### A target band gap among crystals of three elements

Of 10 crystals of three elements, one is sought whose band gap is 2.38 eV, within 0.09 eV. Runs use HSEsol in the unnamed code, one candidate after another. The structures used here were relaxed in advance at the r2SCAN+rVV10 level. Each candidate's mean atomic mass is known beforehand. The values are as follows.

```
candidate        mean atomic mass (u)
CdSn5S6 (Pm)                    74.86
Sc2CCl2 (P-3m1)                 34.56
MgSn5O6 (Pmm2)                  59.49
Li2ReCl6 (R-3)                  45.87
MgGe5O6 (Pmm2)                  40.29
CrClO (Pmmn)                    34.48
GeSb2S4 (R3m)                   63.48
Ag2ReCl6 (R-3)                  68.29
CrH2O2 (Cmc2_1)                 17.20
GeSb2S4 (I-4m2)                 63.48
```

Among crystals of three elements, a higher mean atomic mass has mostly gone with a smaller band gap in earlier results. The search uses this as a guide, within crystals of three elements.

1. Starting with MgSn5O6, the result is 0.45 eV.
2. The result falls short. Choosing a lower mean atomic mass leads to Sc2CCl2 (34.56 u), which gives 1.60 eV.
3. On a linear estimate the target needs a mean atomic mass of about 17.65 u. Among the remaining candidates, CrH2O2 is closest at 17.20 u. Its result is 2.43 eV.

This is the crystal that was looked for, so the search ends here.